Using VASP with PBEsol, a series of runs for NbRuN2 (P-6) was made to locate the pressure that gives a volume per atom of 10.633 Å³ to within 0.010 Å³. Only the settings 0, 1.5, 3, 4.5 and 6 GPa were accessible in the calculations.

The search begins at 0 GPa, where the result is 10.778 Å³.

Given that pressure lowers the volume per atom, and that the value so far is too high, the next setting is 3 GPa. It gives 10.675 Å³.

The linear estimate based on the last two runs is about 4.2 GPa. Running at the nearest available setting, 4.5 GPa, yields 10.626 Å³.

That is close enough to 10.633 Å³, and the search concludes after three runs.